Calculations with PySCF at the PBE level are used to find the shear strain between [100] and [001] at which NbW3 (P4/mmm) has a Fermi velocity of 8.03 ×10⁵ m/s ± 0.01 ×10⁵ m/s. The calculations use structures previously relaxed with PBEsol. Runs exist for 0, +1.5, +3 and +4.5 % only. Other settings are not covered.

At 0 %, the first calculation yields 8.05 ×10⁵ m/s.

+1.5 % is run second. The first run used an extreme setting and gave too high a value, which leaves only settings on one side. The value for +1.5 % is 8.03 ×10⁵ m/s. That lies within the tolerance, so no further runs are made.